### Determination of the biaxial strain in the (11-20) plane giving a set mean nearest-neighbour distance for Zr2HfCN2 (P3m1)

Target: a mean nearest-neighbour distance of 2.2079 Å within 0.0030 Å for Zr2HfCN2 (P3m1). Variable: biaxial strain in the (11-20) plane. Calculations: PET-OMAD-S, UPET. The admissible settings are -3, -2, -1 and 0 %, and no others.

At 0 %, the first run gives 2.2693 Å. It is known that stretching a crystal usually moves its atoms apart. With the value too high, the search moves to −2 %, which gives 2.2280 Å. By a straight line through the last two points, the target lies at about −3.0 %. Next run at −3 %, the nearest possible setting, gives 2.2069 Å. That meets the target of 2.2079 Å within the tolerance, so no further run is needed.